For CdGeAs2 (I-42d), the strain along [110] under uniaxial stress yielding a band gap of 0.568 eV to within 0.010 eV is sought. HSE06 calculations with the unnamed plane-wave code are used for this purpose. Calculations were restricted to -3, -1.5, 0, +1.5 and +3 %.

The search is started at 0 %, where 0.453 eV is obtained.

Since the value is too low and its dependence on the setting is not yet known, a run at +1.5 % is added, giving 0.392 eV.

From a straight line through the two most recent results, the target is expected at about -2.8 %. At -3 %, the nearest available setting, 0.574 eV is obtained.

This result is within the tolerance, so the search was concluded.